**Matching a target Young's modulus within crystals that contain arsenic**

We screened 10 crystals that contain arsenic for a Young's modulus of 91.45 GPa, within 3.00 GPa, by calculating one candidate at a time with PET-MAD-S 1.6 in UPET. Prior calculations supplied the volume per atom for the candidates, which is tabulated as follows.

```
candidate	volume per atom (Å³)
Cd4BiAsCl2 (P3m1)	31.8
In7As3P4 (Cm)	26.8
SnAs (rock salt)	23.9
MgGa2As2 (R-3m)	21.2
AlInAs2 (P-4m2)	25.5
Sr2AsBr (R-3m)	33.0
AlGa2In2BAs6 (Cm)	22.8
KTlAs2F12 (P-1)	14.5
TaAs (I4_1md)	17.3
In4SbAsP2 (Pmm2)	28.5
```

For crystals that contain arsenic, earlier results indicated that the Young's modulus was mostly lower when the volume per atom was larger. The choice of candidates followed this trend.

The search started with TaAs and obtained 229.53 GPa. The value lay above the target, and the search moved to a larger volume per atom. The candidate Cd4BiAsCl2, with a volume per atom of 31.8 Å³, gave 15.44 GPa. Drawing a straight line through the last two results gave an estimated volume per atom of about 26.7 Å³. The closest remaining candidate was In7As3P4, with 26.8 Å³, which gave 71.56 GPa. A linear estimate from the last two results indicated a volume per atom of about 25.0 Å³. The nearest remaining candidate, AlInAs2 (25.5 Å³), yielded 80.58 GPa. The last two results, joined by a straight line, pointed to a volume per atom of about 23.9 Å³. Among those left, SnAs was closest at 23.9 Å³, and it gave 92.19 GPa. This crystal was accordingly the one sought, and no further candidates were examined after five runs.